**Choice of shear strain between [110] and [001] to reach a specified band gap for AlP (zinc blende)**

Using VASP 6.6.1 with PBEsol, a series of runs is made to locate the shear strain between [110] and [001] at which the band gap of AlP (zinc blende) matches 1.296 eV to within 0.010 eV. Calculations can be run only at the following settings: 0, +1.5, +3 and +4.5 %.

A first calculation at 0 % returns 1.451 eV. Next is +3 %, which gives 1.297 eV. It was chosen because the first run, at an extreme of the range, gave a value above the target, so only one side of the range was left to search. The result is within tolerance, which concludes the search.